Aim: among 13 crystals that contain cadmium, find one with a mean nearest-neighbour distance of 3.0535 Å, within 0.0400 Å. Candidates are calculated one by one with PBEsol in the unnamed code. The mean atomic mass of each candidate is already known:

```
candidate	mean atomic mass (u)
Zn2CdSe2S (P3m1)	72
Zn2CdSn3Se3S3 (P31m)	78
CdSn4Te5 (I4)	123
AlCd2AgTe4 (Pmm2)	109
CdAg5Pb2 (Pmm2)	133
MgZnCdCuO4 (Pm)	41
CdSe (P6_222)	96
Zn3CdSe4 (P-4m2)	78
ZnCd3O4 (Pm-3m)	58
CdWF6 (R-3)	51
Zn3CdO4 (Pm)	47
Cd8Se3S5 (P3m1)	81
AlGa3Cd4As4S4 (R3m)	70
```

Since a higher mean atomic mass has mostly meant a larger mean nearest-neighbour distance for crystals that contain cadmium in earlier results, the next candidate is picked by its mean atomic mass.

First up is AlGa3Cd4As4S4, at 2.4061 Å. The result is too low. Next comes CdSn4Te5, whose mean atomic mass is higher (123 u). It gives 3.0673 Å. This is the crystal that was wanted, and the search ends.